## Locating the biaxial strain in the (001) plane that yields a desired density for Ti2TaMoSi4 (Pmm2)

Using UPET with PET-OMAD-S, we search for the biaxial strain in the (001) plane that brings the density of Ti2TaMoSi4 (Pmm2) to 6.837 g/cm³ within 0.008 g/cm³. No setting other than -1.5, -0.75, 0, +0.75 and +1.5 % can be sampled.

At 0 %, the initial calculation yields 6.867 g/cm³. The value obtained so far is too high. It is known that stretching a crystal usually lowers its density, so the search moves to +0.75 % and obtains 6.833 g/cm³. The result is close enough to the target of 6.837 g/cm³, so no further runs are needed. An interpolation between runs gives about +0.662 % for exactly 6.837 g/cm³.